This search looks for the pressure at which ZrTi3Nb2N6 (P3m1) has a mean nearest-neighbour distance of 2.1529 Å, within 0.0010 Å. Each run uses PBE in Quantum ESPRESSO 7.5. Runs are available only at 0, 4, 8 and 12 GPa.

The first run, at 0 GPa, gives 2.1629 Å. The last result was too high. The next setting was chosen on the side indicated by a known effect. That effect is that pressure usually brings the atoms closer together. With 4 GPa, the value is 2.1526 Å. This value lies close enough to the target of 2.1529 Å. The search is complete.